This section looks for the strain along [100] under uniaxial stress at which the minimum direct gap of LaTaO4 (Cmc2_1) comes to 3.42 eV (to within 0.03 eV). The calculations use PBEsol in VASP. The choice of settings is limited to -3, -1.5, 0, +1.5 and +3 %, and no further values can be calculated.

The search starts at +3 %. The result there is 3.17 eV.
With the first run already at an end of the range and its value too low, there was just one direction left to go. Moving that way to +1.5 % gave 3.26 eV.
A linear estimate from the last two runs puts the target at roughly -1.2 %. We therefore run at -1.5 %, the closest available setting, and obtain 3.61 eV.
Drawing a straight line through the last two results, we expect the target at about +0.1 %. The nearest setting we can use is 0 %. It gives 3.40 eV.
The value lies inside the tolerance, so the search finishes with four runs.

The table below lists every run described above, in the order in which it was carried out.

| strain (%) | minimum direct gap (eV) |
|---|---|
| 3 | 3.17 |
| 1.5 | 3.26 |
| -1.5 | 3.61 |
| 0 | 3.40 |